### Screening films that contain scandium for a set value of band gap

Goal: find which of 14 films that contain scandium has a band gap of 1.43 eV, within 0.09 eV. Candidates are calculated one at a time with PBE in the unnamed plane-wave code.

For each candidate, the mean nearest-neighbour distance from earlier calculations is listed below.

```
candidate         crystal structure                     film  mean nearest-neighbour distance (Å)
La2ScFeO6(11-20)              P-6m2                    5.7 Å                               2.0194
Na3ScCl6(010)                P2_1/c                    3.6 Å                               2.4967
Sc2Nb2AgAu(010)                  Cm                    7.6 Å                               2.7535
ScAlB2N4(010)                     –  10 Å, Sc at the surface                               1.6763
YSc2N3(001)                    Cmcm                    7.0 Å                               2.2162
Sc2InN3(10-10)                P-3m1                    5.6 Å                               2.0366
ScNbSi2(010)                 Pmc2_1                   10.4 Å                               2.5326
ScAl3Ga2N6(010)                C2/m                   13.4 Å                               2.0087
YSc4N5(100)                    C2/m                    9.4 Å                               2.1034
ScTaFeCo(110)                  P4mm                    4.3 Å                               2.4386
Sc3InN4(110)                 P4/mmm                    6.8 Å                               2.2143
La2ScWTe2(100)                    –    9 Å, W at the surface                               2.8516
YScInN3(100)                   Imm2                    5.0 Å                               2.2204
ScAlMgO4(11-20)                 R3m                    8.2 Å                               1.9110
```

Among films that contain scandium, a larger mean nearest-neighbour distance has mostly gone with a smaller band gap in earlier results, and the choice follows this.

1. The first calculation, for ScAl3Ga2N6(010), gives 0.44 eV.
2. The value falls short, so we choose a smaller mean nearest-neighbour distance. ScAlB2N4(010), with 1.6763 Å, gives 1.41 eV.

This crystal is therefore the one looked for. Search complete after two runs.